The question here is which of 8 films with (11-20) faces has an electron affinity of 2.420 eV, to within 0.100 eV. I calculated the electron affinity of the candidates one after another with r2SCAN, using GPAW.

Earlier calculations provide the mean nearest-neighbour distance for each of the candidates. These values are collected in the table below.

| candidate | crystal structure | film | mean nearest-neighbour distance (Å) |
|---|---|---|---|
| BaS(11-20) | NiAs type | 6.6 Å | 3.07 |
| GaAlAs2(11-20) | R3m | 6.0 Å | 2.44 |
| Ga2AsP(11-20) | R3m | 6.0 Å | 2.38 |
| CsLiS(11-20) | P6_3/mmc | 4.3 Å | 2.61 |
| GaIn2Sb2As(11-20) | P3m1 | 8.8 Å | 2.64 |
| Ge5C(11-20) | P3m1 | 7.5 Å | 2.21 |
| BaAgAs(11-20) | P6_3/mmc | 4.5 Å | 2.78 |
| GeSnSeS(11-20) | R3m | 4.0 Å | 2.54 |

Earlier results for films with (11-20) faces show that those with a larger mean nearest-neighbour distance mostly have a smaller electron affinity. I used this trend to guide the choice of candidates.

I began with GaAlAs2(11-20) and found an electron affinity of 4.858 eV. With the result too high, I selected BaAgAs(11-20), which has a larger mean nearest-neighbour distance of 2.78 Å. It yielded 2.434 eV. This agrees with 2.420 eV within the tolerance, so no further candidates needed to be examined.